## Finding the biaxial strain in the (0001) plane that gives TiSiC2 (P3m1) the wanted volume per atom

I am looking for the biaxial strain in the (0001) plane at which the volume per atom of TiSiC2 (P3m1) comes to 11.86 Å³ (within 0.02 Å³), using PBEsol in Quantum ESPRESSO 7.5. I can only run calculations at the following settings: -1, 0, +1 and +2 %.

My first calculation was at 0 %. The result is 11.55 Å³.

The value so far was too low. Since stretching a crystal usually gives it more volume, I moved to +2 %, on the side this points to, and obtained 11.86 Å³.

With that, the target of 11.86 Å³ is met within the tolerance, after two runs in total.